The task is to pick, from 12 point defects in crystals that contain sodium, a crystal with a maximum gap near the Fermi level of 0.9 eV within 0.1 eV. We calculate the maximum gap near the Fermi level with PBEsol in the unnamed plane-wave code, one candidate at a time.

Earlier calculations provide the change in volume per atom of each candidate, and we list these values here.

| candidate | crystal structure | defect | change in volume (%) |
|---|---|---|---|
| NaCrSe2 | R-3m | Te-doped, cell of 28 atoms | 1.815 |
| Na2Be2O3 | P2_1/c | Ag-doped, cell of 28 atoms | 1.178 |
| Na2In3AgS6 | C2/m | P-doped, cell of 36 atoms | 0.145 |
| Na2La2Si3O10 | I4/mmm | 10% F | 1.336 |
| Na2Ge3P3 | C2/m | Ca-doped, cell of 32 atoms | -0.575 |
| NaLiAsPN4 | I-4 | O-doped, cell of 32 atoms | 1.174 |
| Na7Al3O8 | P-1 | Ga-doped, cell of 36 atoms | 0.674 |
| NaZnAs | P4/nmm | Cu-doped, cell of 24 atoms | -1.462 |
| Na2Nb4O11 | C2/m | Cu-doped, cell of 34 atoms | 0.182 |
| Na2MoO4 | spinel | Nb-doped, cell of 56 atoms | 0.572 |
| Na3AgO2 | Ibam | Mg-doped, cell of 24 atoms | 0.212 |
| NaLiAl2O4 | C2/m | Ba-doped, cell of 32 atoms | 16.547 |

For point defects in crystals that contain sodium, a larger change in volume per atom mostly goes with a larger maximum gap near the Fermi level, as earlier results show. We use this to choose among the candidates. Starting with Ag-doped Na2Be2O3, we obtain 3.1 eV. This is too high, so we turn to a crystal with a smaller change in volume per atom: Cu-doped NaZnAs, with -1.462 %. It gives 0.3 eV. A linear estimate from the last two results suggests a change in volume per atom near -0.896 %. The closest remaining candidate is Ca-doped Na2Ge3P3, at -0.575 %, which yields 0.9 eV. With 0.9 eV, Ca-doped Na2Ge3P3 reaches the target of 0.9 eV, and we stop after three runs.